Finding the thickness of a film with (101) faces that gives WSi2 (I4/mmm) the wanted density of states near the Fermi level

Task: find the thickness of a film with (101) faces at which the density of states near the Fermi level of WSi2 (I4/mmm) reaches 0.403 states/eV per atom, within 0.003 states/eV per atom. Each trial is an r2SCAN calculation in VASP. Before these calculations, the structures had been relaxed with another method, PBEsol. You may choose from 5.9, 8.9, 11.9 and 14.8 Å, and no other settings are possible.

The search begins at 5.9 Å, which gives 0.595 states/eV per atom. Since the starting setting was an extreme one and its result came out too high, the search can only move in one direction. Trying 8.9 Å gives 0.410 states/eV per atom. Further along the same way, at 11.9 Å, the result is 0.402 states/eV per atom. The target of 0.403 states/eV per atom is now met within the tolerance, and the search is complete.

In the table that follows, the runs described above are given in the same order as they were run.

```
thickness (Å)  DOS within 0.2 eV of the Fermi level (states/eV per atom)
5.9                                                                0.595
8.9                                                                0.410
11.9                                                               0.402
```